### Finding a target ionisation energy among films that contain tin

I looked among 9 films that contain tin for an ionisation energy of 6.33 eV, within 0.08 eV. The ionisation energy was calculated for one candidate after another, with WC in GPAW. The crystal structures come from an earlier relaxation with r2SCAN. Values of the band gap from earlier calculations are available for all candidates. They are listed here.

| candidate | crystal structure | film | band gap (eV) |
|---|---|---|---|
| Si4GeSn(010) | Imm2 | 18.0 Å, H-capped | 0.32 |
| Sn3Te2Se(11-20) | P-3m1 | 8.7 Å | 0.68 |
| SnSiO4(010) | P2_12_12 | 9.8 Å | 1.76 |
| GeSnTeSe(11-20) | R3m | 8.4 Å | 0.74 |
| Sr2TiSnO6(100) | I4/m | 11.2 Å | 2.67 |
| Si3GeSn2(11-20) | P3m1 | 8.2 Å, H-capped | 1.00 |
| Rb2SnBr6(111) | Fm-3m | 6.1 Å | 1.70 |
| ZnSnAs2(110) | I-42d | 8.3 Å | 0.46 |
| TiSnS4(110) | Imma | 7.5 Å | 0.62 |

Among films that contain tin, earlier results show that those with a larger band gap mostly have a higher ionisation energy. I used this to guide the choice.

A first run for TiSnS4(110) gives 6.17 eV. Since the result is too low, the next candidate has a larger band gap. I chose GeSnTeSe(11-20) (0.74 eV), which gives 4.80 eV. The rule of thumb failed for GeSnTeSe(11-20), whose result moved away from the target. The band gap is not the only factor, so I went on with the search. Since the result is too low, the next candidate has a larger band gap. I chose SnSiO4(010) (1.76 eV), which gives 6.90 eV. A straight line through the last two results puts the target at a band gap of about 1.48 eV. Of the remaining candidates, Rb2SnBr6(111) comes closest (1.70 eV), and it gives 6.28 eV. So this is the crystal that the search was meant to find, reached after four runs.